At which biaxial strain in the (010) plane does the minimum direct gap of Sc3Zn2InO8 (Cm) reach 2.234 eV, within 0.005 eV? PBE calculations in Quantum ESPRESSO 7.5 answer this. Calculations are available only at 0, +0.5, +1 and +1.5 %.

Starting at 0 %, the run gives 2.261 eV.

Because the first run, at the end of the range, gave too high a value, all remaining candidates lie on one side. The next is +1 %, with a result of 2.194 eV.

The last two results, joined by a straight line, point to about +0.40 %. At +0.5 %, the nearest setting, the result is 2.235 eV.

This is within the tolerance of the target, and the search ends after three runs.

Below is a list of all runs, in the order in which they were made.

| strain (%) | minimum direct gap (eV) |
|---|---|
| 0 | 2.261 |
| 1 | 2.194 |
| 0.5 | 2.235 |